Task: among 14 crystals that contain antimony, locate one whose lattice thermal conductivity at 300 K lies within 0.6 W/(m K) of 18.3 W/(m K). Each candidate gets its own PBEsol calculation in the unnamed code. The transverse speeds of sound of the candidates come from earlier calculations and are listed below.

| candidate | structure | transverse speed of sound (km/s) |
|---|---|---|
| GaIn2SbAs2 | I-4m2 | 2.15 |
| In2SbAs | P3m1 | 1.97 |
| Al6Sb2AsP3 | P3m1 | 3.33 |
| Ga5SbAsP3 | R3m | 2.94 |
| GaIn4Sb2P3 | Imm2 | 2.30 |
| Al2Ga4Sb3As3 | P3m1 | 2.61 |
| Ga7Sb6As | R3m | 2.39 |
| Ga2SbAs | P3m1 | 2.53 |
| Ga4SbAsP2 | I-42m | 2.97 |
| Ga7InSb8 | F-43m | 2.20 |
| In5Sb2As3 | Imm2 | 2.05 |
| AlIn2SbAs2 | Cm | 2.29 |
| In4SbAsP2 | I-42m | 2.25 |
| Ga7Sb2As2P3 | R3m | 2.86 |

The choice follows a trend from earlier results: in crystals that contain antimony, the transverse speed of sound and lattice thermal conductivity at 300 K mostly rise together, so a higher transverse speed of sound points to a higher lattice thermal conductivity at 300 K.

The calculation for Al6Sb2AsP3, our first pick, gives 21.8 W/(m K). The result lies above the target. Next is Ga5SbAsP3, whose transverse speed of sound is lower (2.94 km/s), and it yields 18.2 W/(m K). This crystal is the one the search looks for, so it stops here.